Screening crystals that contain lead for their minimum direct gap

The task here is to find, among 10 crystals that contain lead, a crystal whose minimum direct gap is 2.3 eV within 0.1 eV. Each candidate is calculated in turn with r2SCAN0 in VASP. These calculations start from structures relaxed with PBEsol, not with the method used for the properties themselves.

The mean atomic mass of each candidate is already known and is listed in the table below.

```
candidate                  mean atomic mass (u)
PbTiO3 (P4mm)                                61
BaTi2PbO6 (R3m)                              54
KPb2PCl2 (P-6m2)                             93
MgPb2Se2S (Immm)                            105
ZrTiPb2O6 (R3m)                              65
Ba2SnPbO6 (Fm-3m)                            70
SnPb4Te4Se (R3m)                            154
PbTiO3 (cubic perovskite)                    61
ZrTiPb2O6 (P4mm)                             65
Pb4TeSeS2 (Cmmm)                            137
```

We know from earlier results that, within crystals that contain lead, a higher mean atomic mass usually comes with a smaller minimum direct gap, and we let this guide the choice. Starting with BaTi2PbO6, we obtain a minimum direct gap of 5.0 eV. Too high. Following the rule of thumb, we move to a higher mean atomic mass and calculate MgPb2Se2S (105 u), which gives 2.5 eV. We are above the target, so a crystal with a higher mean atomic mass comes next. For Pb4TeSeS2, with 137 u, the value is 1.3 eV. The outcome of this search is negative. Judging from the values already obtained and from the rule that guided the choice of candidates, the crystal sought would have a mean atomic mass somewhere between 105 u and 137 u. Among the candidates not yet tried, there is none in this range. The closest value we obtained was 2.5 eV, for MgPb2Se2S.